Here the question is which of 13 films that contain sodium reaches a surface energy of 0.32 J/m² within 0.03 J/m², answered by calculating one candidate at a time with PET-OMat-S in UPET.

From earlier calculations, the mean nearest-neighbour distance is already known for every candidate. These values are collected below.

| candidate | crystal structure | film | mean nearest-neighbour distance (Å) |
|---|---|---|---|
| NaTl(001) | Fd-3m | 17.3 Å | 3.31 |
| Na2FeCoF6(110) | C2/m | 8.9 Å | 2.05 |
| Ba3NaN(11-20) | P6_3/mmc | 12.5 Å | 3.03 |
| Na2LiSn(10-10) | P6_3/mmc | 8.7 Å | 2.94 |
| Na2PtC2(11-20) | P-3m1 | 6.8 Å | 1.92 |
| NaSnP(11-20) | P6_3mc | 3.9 Å | 2.59 |
| NaNiO2(100) | C2/m | 10.0 Å | 2.00 |
| NaPd3(100) | I4/mmm | 3.9 Å | 2.69 |
| NaFeAs(100) | P4/nmm | 3.9 Å | 2.55 |
| NaPN2(110) | I-42d | 7.0 Å | 1.80 |
| NaFeO2(11-20) | R-3m | 9.2 Å | 2.06 |
| Na2S(001) | Pnma | 16.6 Å | 2.75 |
| NaSbO3(100) | Pnma | 8.2 Å | 2.02 |

For films that contain sodium, earlier results indicate that the surface energy is mostly lower where the mean nearest-neighbour distance is larger. This relation was used to choose candidates.

For NaSnP(11-20), the first candidate, the result is 0.43 J/m².

As the value is above the target, Na2S(001) is chosen next for its larger mean nearest-neighbour distance of 2.75 Å, and it gives 0.36 J/m².

From a straight line through the two most recent results, the target corresponds to a mean nearest-neighbour distance of roughly 2.84 Å. The nearest remaining candidate, Na2LiSn(10-10) (2.94 Å), gives 0.52 J/m².

This step, to Na2LiSn(10-10), took the result away from the target despite the rule of thumb, and the mean nearest-neighbour distance is therefore not all that matters. As the value is above the target, NaTl(001) is chosen next for its larger mean nearest-neighbour distance of 3.31 Å, and it gives 0.32 J/m².

Because this result lies within the tolerance, this crystal is the one sought, identified after four runs.